### A prescribed mean nearest-neighbour distance for W4TeSe7 (P3m1) and the biaxial strain in the (0001) plane required to reach it

For W4TeSe7 (P3m1), the biaxial strain in the (0001) plane is sought at which the mean nearest-neighbour distance amounts to 2.5480 Å, with a tolerance of 0.0009 Å. Calculations with PBE+D3(BJ) in VASP 6.6.1 serve to find it. The settings open to calculation are restricted to -1, 0, +1 and +2 %.

A value of 2.5659 Å results from the first run, at +2 %.

The value obtained so far is too high. Since stretching a crystal usually moves its atoms apart, the next run is made at 0 %, which gives 2.5533 Å.

A straight line drawn through the last two points meets the target at about -0.8 %. The next run is carried out at the nearest available setting, -1 %, with the result 2.5476 Å.

The target is thus met at -1 %, with 2.5476 Å, after three runs.

All runs described in the preceding paragraphs are collected in the following table, in the order in which they were performed.

```
strain (%),mean nearest-neighbour distance (Å)
2,2.5659
0,2.5533
-1,2.5476
```